Which of 10 films with (11-20) faces has a surface energy of 0.7 J/m², within 0.1 J/m²? To answer this, the candidates are calculated one at a time with PET-OMat-S in UPET.

The following table collects known values. It lists the mean nearest-neighbour distance of each candidate, as found in earlier calculations.

```
candidate,crystal structure,film,mean nearest-neighbour distance (Å)
Mg2AsI(11-20),P3m1,6.2 Å,2.663
KBiO3(11-20),R-3c,9.1 Å,2.214
Ti2CN(11-20),R-3m,9.1 Å,2.056
Zn5Se2S3(11-20),R3m,7.7 Å,2.328
ZrTiC2(11-20),R-3m,6.4 Å,2.072
SiGeSn3C3(11-20),R3m,3.6 Å,1.928
ZnCdTe2(11-20),R3m,4.5 Å,2.655
Si4GeC(11-20),P3m1,3.6 Å,2.060
ZnGeAsP(11-20),R3m,4.0 Å,2.332
TiMoN2(11-20),P-3m1,9.9 Å,2.092
```

Earlier work on films with (11-20) faces gives a rule. A larger mean nearest-neighbour distance mostly means a lower surface energy. The search follows this rule.

ZrTiC2(11-20) is the first candidate. Its surface energy is 3.0 J/m². The result is too high. The next candidate is ZnCdTe2(11-20), with a larger mean nearest-neighbour distance of 2.655 Å. It gives 0.2 J/m². Since this is too low, ZnGeAsP(11-20) is chosen next. Its mean nearest-neighbour distance, 2.332 Å, is smaller. It gives 0.4 J/m². This is too low. So the next candidate should have a smaller mean nearest-neighbour distance. It is KBiO3(11-20), with a mean nearest-neighbour distance of 2.214 Å. It gives 0.6 J/m². So this crystal meets the target of 0.7 J/m². The search stops.